The question for TaWTe4 (single layer) is at which biaxial strain in its plane its film height reaches 3.74 Å, within 0.01 Å. We are answering it with PBEsol calculations in GPAW 26.7.0. Only -2, -1, 0, +1 and +2 % are open to us as settings for the runs.

We started at 0 % and got 3.82 Å.

That is too high, and one run doesn't tell us which way to go, so we tried -1 % next. It gives 3.85 Å.

A straight line through the last two runs reaches the target at about +2.7 %. The nearest setting we can use is +2 %, which gives 3.74 Å.

We are now within the tolerance of the target, so no further runs are needed. In total the search took three runs.